Target: an electron affinity of 5.2 eV ± 0.1 eV, sought among 8 films that contain zinc. Each candidate is a separate RPBE calculation in GPAW. Before these calculations, all geometries had been optimised using PBE.

Previous calculations supply the band gap of each candidate, shown in the table that follows.

```
candidate       crystal structure                     film  band gap (eV)
ZnBeSe2(11-20)               P3m1                    3.9 Å          3.690
Zn2CdS3(100)                I-4m2                    3.9 Å          2.650
ZnCdSe2(11-20)                R3m                   16.8 Å          1.289
Zn2SeS(11-20)                P3m1                    3.9 Å          2.959
Mg5Zn2O7(110)                   –  10 Å, Zn at the surface          1.196
ZnS(110)              zinc blende                    7.7 Å          2.548
ZnCdO2(11-20)                P3m1                    6.9 Å          0.970
ZnSnO3(100)                  C2/m                   18.9 Å          0.670
```

The choice was guided by earlier results for films that contain zinc: where the band gap is larger, the electron affinity is mostly smaller.

Starting with Zn2CdS3(100), the calculated electron affinity is 3.2 eV. The value is below the target, so ZnSnO3(100) is chosen for its smaller band gap of 0.670 eV. Its result is 5.3 eV. That matches 5.2 eV closely enough, so the search stops after two runs.